The aim here is to find the pressure at which Ga2O3 (R-3c) attains a minimum direct gap of 2.566 eV, to within 0.030 eV. The answer comes from calculations with PBE, run in GPAW 26.7.0. Within this study, a crystal can be computed at 0, 3, 6 and 12 GPa only.

The first run, at 0 GPa, gives 2.426 eV. With the extreme setting of the first run giving too low a result, every remaining candidate lay on a single side of it. Of these, 3 GPa was tried next, and the calculation returned 2.569 eV. The value is acceptably close to 2.566 eV, and no further runs are required. For exactly 2.566 eV, interpolation between the runs gives a setting of about 2.94 GPa.